**Screening crystals that contain aluminium by band gap**

Which of 9 crystals that contain aluminium has a band gap of 2.897 eV, within 0.100 eV? Candidates are calculated one by one with HSEsol in VASP. All structures were relaxed with r2SCAN before these calculations.

Mean atomic mass is already known for all candidates:

```
candidate                  mean atomic mass (u)
AlBiAsP (P3m1)                            85.46
AlInB2N4 (P-4m2)                          27.43
Y3Sc2Al3N8 (Cm)                           34.35
AlGa2InPN3 (Pm)                           44.28
Al2SbP (Pm)                               51.67
ScAlO3 (cubic perovskite)                 23.99
Al4AsP3 (P-43m)                           34.47
AlP (WC type)                             28.98
TiAl2PbO6 (P4/mmm)                        40.50
```

Guide for the selection: in earlier results for crystals that contain aluminium, mean atomic masses and band gaps mostly move in opposite directions.

AlP is run first and gives 0.000 eV.

This lies below the target. A crystal with a lower mean atomic mass is tried next: ScAlO3, at 23.99 u. The result is 2.832 eV.

This crystal meets the target within tolerance. The search stops here.